We look for the crystal among 8 crystals of space group I4/mmm whose density is 12.771 g/cm³, within 0.400 g/cm³, and calculate the density of one candidate at a time with BEEF-vdW in VASP.

The following table gives the known mean atomic mass of all candidates.

| candidate | mean atomic mass (u) |
|---|---|
| Ti3Cu4 | 56.8 |
| Ru8W | 110.3 |
| Ta3Pd2 | 151.1 |
| AuPt3 | 195.6 |
| Bi2SeO2 | 105.8 |
| Ti3Co4 | 54.2 |
| Al2O3 | 20.4 |
| P2SeO2 | 34.6 |

For crystals of space group I4/mmm, earlier results link a higher mean atomic mass to a higher density in most cases, and the search relies on this link. A calculation for P2SeO2, the first candidate, yields 4.369 g/cm³. Since the value is too low, the search moves to Ru8W, whose mean atomic mass is higher at 110.3 u. Its result is 12.870 g/cm³. This matches the target of 12.771 g/cm³, and the search stops after two runs.